Minimum direct gap screening across crystals of two elements

Question: which of 13 crystals of two elements has a minimum direct gap of 1.5 eV, within 0.1 eV? Minimum direct gap was calculated one candidate at a time with AM05 in Elk. Before these calculations, all crystal structures were relaxed with r2SCAN.

The table lists the candidates and their mean atomic mass, which is known in advance.

```json
[
  {"candidate": "TaN", "structure": "I4_1md", "mean atomic mass (u)": 97.5},
  {"candidate": "CdS", "structure": "wurtzite", "mean atomic mass (u)": 72.2},
  {"candidate": "MgS", "structure": "rock salt", "mean atomic mass (u)": 28.2},
  {"candidate": "ZnS", "structure": "zinc blende", "mean atomic mass (u)": 48.7},
  {"candidate": "AlP", "structure": "zinc blende", "mean atomic mass (u)": 29.0},
  {"candidate": "CdH2", "structure": "rutile", "mean atomic mass (u)": 38.1},
  {"candidate": "CuBr", "structure": "zinc blende", "mean atomic mass (u)": 71.7},
  {"candidate": "CeO2", "structure": "fluorite", "mean atomic mass (u)": 57.4},
  {"candidate": "HfO2", "structure": "fluorite", "mean atomic mass (u)": 70.2},
  {"candidate": "AlSb", "structure": "zinc blende", "mean atomic mass (u)": 74.4},
  {"candidate": "ZnSe", "structure": "zinc blende", "mean atomic mass (u)": 72.2},
  {"candidate": "CaH2", "structure": "rutile", "mean atomic mass (u)": 14.0},
  {"candidate": "MgH2", "structure": "rutile", "mean atomic mass (u)": 8.8}
]
```

For crystals of two elements, previous results show a trend: higher mean atomic mass, mostly smaller minimum direct gap. The choice of candidates follows it.

CdH2 first: 1.7 eV. Too high. Moving to a higher mean atomic mass, I ran CeO2 (mean atomic mass 57.4 u) and got 2.0 eV. Contrary to the rule of thumb, CeO2 lands further from the target, so more than mean atomic mass matters. Since the value is too high, a higher mean atomic mass is needed. HfO2, with 70.2 u, gives 3.7 eV. The result for HfO2 moved away from the target, against the rule of thumb, so mean atomic mass is not the only factor. Since the value is too high, a higher mean atomic mass is needed. TaN, with 97.5 u, gives 0.8 eV. Too low, so next a crystal with a lower mean atomic mass: AlSb (74.4 u), which gives 1.4 eV. This crystal meets the target within the tolerance. Total: five runs.